This search targets a density of 12.522 g/cm³, within 0.020 g/cm³, for HfPd2 (I4/mmm). The variable is the biaxial strain in the (001) plane, and PBE calculations in VASP supply each value. Runs are available at 0, +0.8, +1.6 and +2.4 % and at no other settings.

At 0 %, the first calculation yields 12.630 g/cm³. The current result is too high, and stretching a crystal usually lowers its density. The next run therefore uses +0.8 % and yields 12.524 g/cm³. The value now falls within the tolerance, which ends the search after two runs.